Goal: find the pressure at which Cs2Ge2Br3Cl3 (Cm) has a band gap of 0.57 eV (±0.03 eV). All runs used PBEsol in VASP. Runs are only available at 0, 0.5, 1 and 2 GPa.

First run at 1 GPa, result 0.45 eV. Too low. With one point the direction is unclear, so a second run at 2 GPa gives 0.16 eV.

A linear estimate from the last two runs points to about 0.59 GPa, so I ran the nearest setting, 0.5 GPa: 0.59 eV. That meets the target of 0.57 eV within the tolerance, so no further runs are needed.